Which of these 12 crystals of four elements reaches a band gap of 3.4 eV, within 0.2 eV? We find out by running PBEsol in SIESTA on one candidate after another. Before these calculations, the crystal structures were relaxed with a different method, r2SCAN.

We start from the known mean atomic mass of each candidate:

| candidate | mean atomic mass (u) |
|---|---|
| ZrHfPb2O6 (Imm2) | 78 |
| CaLaAuSi3 (Amm2) | 77 |
| Al2Ga5Bi3As4 (R3m) | 95 |
| Ba2MnMoO6 (Fm-3m) | 52 |
| BaSrZr2O6 (P4/mmm) | 50 |
| LaYAl2O6 (P-3m1) | 38 |
| CaAl2SnO6 (R32) | 31 |
| LaYMgO4 (Aem2) | 45 |
| KLaZr2O6 (I-42m) | 46 |
| Sc2AlGaN4 (I-4) | 30 |
| La2ScAlO6 (C2/m) | 45 |
| Ba2ZrPbO6 (Fm-3m) | 67 |

The choice is guided by earlier results for crystals of four elements, in which those with a higher mean atomic mass mostly have a smaller band gap.

Our first calculation, for ZrHfPb2O6, gives 2.6 eV.

That is too low, so next we take a crystal with a lower mean atomic mass: Ba2ZrPbO6, whose mean atomic mass is 67 u. It gives 2.1 eV.

The rule of thumb fails for Ba2ZrPbO6, whose result moves away from the target. The mean atomic mass is not everything, so the search goes on. Since the result is below the target, we pick BaSrZr2O6, with a lower mean atomic mass of 50 u. Result: 3.1 eV.

Too low, so we move to a lower mean atomic mass and try KLaZr2O6 (46 u), which gives 3.5 eV.

Close enough to 3.4 eV. This crystal is the one we were after.